### Determination of the strain along [0001] under uniaxial stress that yields a target density in ScInN2 (R-3m)

Using UPET 0.3.1 at the PET-MAD-S 1.6 level, we search for the strain along [0001] under uniaxial stress at which the density of ScInN2 (R-3m) equals 6.485 g/cm³ within 0.005 g/cm³. The available runs are restricted to settings of -0.8, 0, +0.8 and +1.6 %.

At 0 %, the first result is 6.550 g/cm³.

The current value is too high. As stretching a crystal usually lowers its density, the appropriate next setting is +1.6 %, for which the calculation returned 6.483 g/cm³.

This falls within the tolerance, and the search is accordingly concluded.

An interpolation between the calculated points places exactly 6.485 g/cm³ at about +1.552 %.